# Search among crystals of space group P-3m1 for a prescribed effective hole mass

The search covers 11 crystals of space group P-3m1, with the aim of finding an effective hole mass of 0.291 mₑ (tolerance 0.030 mₑ). Candidates were calculated one after another with r2SCAN in VASP 6.6.1.

Values of the band gap from earlier calculations are collected below for all candidates.

| candidate | band gap (eV) |
|---|---|
| SrAg2Se2 | 0.97 |
| CaMg2N2 | 2.76 |
| LaYAl2O6 | 4.15 |
| KIrS2 | 1.55 |
| Cs3Cd2PbF9 | 3.85 |
| Sc2AlN3 | 0.77 |
| LiIrS2 | 1.39 |
| NaIrS2 | 1.41 |
| Mg3P2 | 1.63 |
| Ca3SeO2 | 1.74 |
| CaMg2Sb2 | 1.18 |

Earlier results for crystals of space group P-3m1 show that those with a larger band gap mostly have a larger effective hole mass. This trend guided the choice of candidates.

Starting with Cs3Cd2PbF9, the effective hole mass comes out as 1.139 mₑ. Too high. Moving to a smaller band gap, the next candidate is Ca3SeO2 (1.74 eV), which yields 0.566 mₑ. The result is too high. The next candidate, SrAg2Se2, has a smaller band gap (0.97 eV) and gives 0.303 mₑ. This crystal is the one sought, and the search ends after three runs.